The task is to pick, from 10 crystals that contain gallium, a crystal with a band gap of 2.91 eV within 0.10 eV. We calculate the band gap with LDA in CP2K, one candidate at a time. The geometries used here come from an earlier relaxation with PBEsol. The candidates and their known mean atomic mass are these:

```
candidate,structure,mean atomic mass (u)
Al5GaP6,Cm,32.54
ScGa2,cubic Laves,61.47
Al2Ga3Sb3As2,Cm,77.83
Al3GaAsP3,R3m,39.81
Ga2AsN,R3m,57.09
K3GaF6,Fm-3m,30.10
GaInO3,R32,46.51
AlGaO3,C2/m,28.94
AlGa2BN4,P3m1,29.16
AlGa3SbAsP2,Amm2,61.85
```

Earlier results for crystals that contain gallium show that those with a higher mean atomic mass mostly have a smaller band gap. This guides the choice of the next candidate.

The search opens with Al5GaP6, whose band gap is 1.50 eV.

The result is too low. Following the rule of thumb, we pick AlGaO3, which has a lower mean atomic mass of 28.94 u, and obtain 3.22 eV.

Joining the two most recent results by a straight line, the target should lie at a mean atomic mass of roughly 29.59 u. We therefore try AlGa2BN4 (29.16 u) and obtain 2.95 eV.

That settles the search: this crystal is the one that was looked for.